**Finding the strain along [110] under uniaxial stress that gives La2Zr2O7 (Fd-3m) a chosen minimum direct gap**

For La2Zr2O7 (Fd-3m) we are looking for the strain along [110] under uniaxial stress that gives a minimum direct gap of 3.73 eV, with a tolerance of 0.01 eV. The calculations use PBEsol in VASP. Keep in mind that runs are possible only at -3, -2, -1 and 0 %, and at no other setting.

At 0 %, our first calculation comes out at 3.86 eV. Starting at the edge of the available settings gave a value above what we want. Nothing lies past that edge, so the search can only continue inward, with -2 %. That run gives 3.78 eV.

The linear estimate from the last two runs is about -3.2 %. We take -3 %, the nearest setting we have, which gives 3.73 eV. This result is close enough to the target of 3.73 eV, which ends the search.